Using UPET 0.3.1 with PET-MAD-S 1.6, we search for the pressure at which the mean nearest-neighbour distance of Ru3Mo3P2 (Pm) comes to 2.4276 Å within 0.0006 Å. Runs can be carried out at 0, 2, 4 and 6 GPa but not in between or beyond these settings.

A first calculation at 0 GPa yields 2.4315 Å.

So far the value is too high. Since pressure usually brings the atoms closer together, the next run moves to the side that this points to, with 4 GPa, and gives 2.4237 Å.

A linear estimate through the two most recent results points to about 2.0 GPa. At 2 GPa, the nearest setting available, we get 2.4275 Å.

This meets the tolerance, and the search ends here, having taken three runs in total.